A target volume per atom of 12.62 Å³ for Sr2VO4 (I4/mmm), within 0.02 Å³, is approached by varying the biaxial strain in the (001) plane, with each run computed using PBEsol in VASP. The search was confined to the discrete settings -1.5, -0.75, 0, +0.75 and +1.5 %.

A value of 12.88 Å³ results from the initial calculation at 0 %. The current value was too high. Given that stretching a crystal usually gives it more volume, a run at -1.5 % was carried out, and 12.63 Å³ was found. With this value, the target of 12.62 Å³ is reached within the tolerance after two runs, and the search was stopped.